We want the density of GaHO2 (Pmn2_1) to come to 5.405 g/cm³, within 0.010 g/cm³, and ask which biaxial strain in the (001) plane achieves this. The answer comes from r2SCAN calculations in the unnamed code. We can carry out runs at -1, 0, +1 and +2 % and at no other settings.

Our first calculation is made at -1 %. It gives 5.486 g/cm³. So far the value is too high. Physics gives a clear hint here: stretching a crystal usually lowers its density. Following that hint, we move to 0 % and obtain 5.411 g/cm³. This meets the tolerance, and no further runs are needed.